Goal: find the share of O replaced by S that brings the mean nearest-neighbour distance of BeO (P4_2/mnm) to 1.701 Å within 0.020 Å, using SevenNet-0 calculations in SevenNet. For this check, calculations are possible at 0, 25, 87.5 and 100 % only, and I cannot add intermediate settings.

At 87.5 % the result is 1.961 Å.
The result lies above the target. To see which way the value moves, I made a second run at 25 %. It comes out at 1.695 Å.
This value is acceptable, and I stopped the search.
Exactly 1.701 Å would need about 26.4 %, interpolated between the runs.